At which biaxial strain in the (10-10) plane does the volume per atom of SiC (wurtzite) reach 10.894 Å³, within 0.040 Å³? We answer this with PET-OMAD-S calculations in UPET. Only the settings 0, +1.5, +3 and +4.5 % are available, so the search is limited to these values.

The search opens with a run at 0 %, which gives 10.356 Å³. Because stretching a crystal usually gives it more volume and the current value is too low, the next setting to try is +1.5 %. This yields 10.618 Å³. The linear estimate from the last two runs puts the target near +3.1 %. We run at +3 %, the closest setting available, and get 10.884 Å³. That result is close enough to the target of 10.894 Å³, and we stop after three runs.

Below is the full list of runs, kept in the order in which they were done.

| strain (%) | volume per atom (Å³) |
|---|---|
| 0 | 10.356 |
| 1.5 | 10.618 |
| 3 | 10.884 |